Search over strain along [001] under uniaxial stress for BaCdAsF (P4/nmm). Goal: band gap 0.98 eV ± 0.01 eV. Each run uses PBEsol in VASP. The available settings are limited to 0, +1, +2 and +3 %.

At 0 % the result is 0.90 eV.

The first run used the setting at one end of the range, and its value came out too low. That leaves only the settings on one side, so +1 % is tried next. It gives 0.94 eV.

A straight line through the last two runs reaches the target at about +2.0 %. The nearest available setting, +2 %, gives 0.98 eV.

This meets the target of 0.98 eV within tolerance, so no further runs are needed.